## Search over biaxial strain in the (001) plane for a specified strain normal to the plane of Sr2NbRuO6 (C2/m)

The aim is to establish, by PBEsol calculations in VASP, the biaxial strain in the (001) plane at which the strain normal to the plane of Sr2NbRuO6 (C2/m) equals 1.834 % to within 0.200 %. Only the settings -1.6, -0.8, +0.8 and +1.6 % are available for calculation.

Starting at +0.8 %, the value obtained is -0.826 %. With the current result too low, the search moves to -1.6 %, because a crystal that is stretched in a plane usually gets thinner across it. The new value is 1.699 %. -1.6 % gives 1.699 %, which satisfies the target. In total, two runs were needed.